# Finding the biaxial strain in the (010) plane at which Mg2SiGeN4 (P2_1) reaches a wanted band gap

This search targets a band gap of 3.56 eV (within 0.01 eV) for Mg2SiGeN4 (P2_1), varying the biaxial strain in the (010) plane. All runs use PBEsol in VASP. Runs can be performed at -1, -0.5, 0, +0.5 and +1 %, but not at any intermediate setting.

A first run at +1 % gives 3.27 eV. Starting from an extreme setting, the first result came out too low. This leaves the settings on one side only, and the next run, with +0.5 %, yields 3.34 eV. A straight line through the last two runs reaches the target at about -1.07 %. The nearest available setting, -1 %, gives 3.56 eV. This is within the tolerance, so the search ends here after three runs.